The aim is to find the biaxial strain in the (0001) plane at which the minimum direct gap of MgZnO2 (R-3m) reaches 3.231 eV, within 0.010 eV. Calculations with PBE in FLEUR MaX-R8.1 answer this. Before these calculations, all structures had been relaxed with PBEsol. Runs were possible only at the settings -4.5, -3, -1.5 and 0 %.

The first run, at 0 %, gives 2.991 eV.

Since the first setting lies at one end of the range, a result that is too low leaves only one side open. The search moves to -3 %. This run gives 3.164 eV.

By a linear estimate, the target lies at roughly -4.2 %. The run is made at -4.5 %, the nearest available setting. It returns 3.224 eV.

This is close enough to the target value of 3.231 eV. The search therefore ends.